## The transverse speed of sound of crystals that contain oxygen and the closest match to a target

The task is to find, among 11 crystals that contain oxygen, one with a transverse speed of sound of 2.97 km/s within 0.10 km/s. Candidates are calculated one by one with PBEsol in VASP. The following table lists the volume per atom for every candidate, taken from earlier calculations.

| candidate | structure | volume per atom (Å³) |
|---|---|---|
| Zr2HfO6 | C2 | 24.830 |
| NbGaO4 | I-4m2 | 12.165 |
| Cs3TaO8 | I-42m | 18.596 |
| Mg4ZrSnO8 | P2/m | 11.278 |
| K2IBrO6 | R3m | 16.947 |
| InCu3Rh2O6 | C2/m | 12.211 |
| BaSrCu4O4 | I-4m2 | 15.401 |
| Mg6CdO7 | I4/mmm | 10.055 |
| KYSO | P2/m | 21.546 |
| GeO2 | I-42d | 16.114 |
| Zr3TiO8 | C222 | 13.492 |

For crystals that contain oxygen, earlier results link a larger volume per atom to a lower transverse speed of sound in most cases. The choice of the next candidate follows this trend. The calculation for K2IBrO6 comes first and yields 2.01 km/s. Since the value lies below the target, InCu3Rh2O6 is chosen next for its smaller volume per atom of 12.211 Å³. It yields 2.42 km/s. Too low, so the search moves to a smaller volume per atom. The choice is Mg6CdO7, with 10.055 Å³, which gives 4.77 km/s. A straight line through the last two results puts the target at a volume per atom of about 11.706 Å³. Of the crystals left, Mg4ZrSnO8 comes nearest (11.278 Å³) and gives 4.20 km/s. The value is too high. With a larger volume per atom of 12.165 Å³, NbGaO4 is next and gives 3.06 km/s. Its result meets the target of 2.97 km/s within the tolerance, and the search among the crystals ends.